To find a density of 6.9 g/cm³, within 0.2 g/cm³, among 11 crystals of space group I4_1/amd, I ran MACE-MPA-0 calculations in MACE for one candidate after another.

The mean atomic mass is already known for all candidates:

```
candidate,mean atomic mass (u)
NaS4I,46
HfSnO4,60
ScAgSe2,78
HfGeO4,53
ZrSiO4,31
In,115
FeNi,57
Sc2C,34
HfSiO4,45
ZrTiO4,34
V2H,34
```

The choice of the next candidate is guided by earlier results for crystals of space group I4_1/amd, in which a higher mean atomic mass mostly coincided with a higher density.

1. The calculation for NaS4I, the first candidate, gives 2.7 g/cm³.
2. That is too low, so the next candidate should have a higher mean atomic mass: ScAgSe2, at 78 u. It gave 5.7 g/cm³.
3. Too low, so In was next, as its mean atomic mass of 115 u is higher. The result was 6.8 g/cm³.

With this result, the crystal sought has been found, after three runs.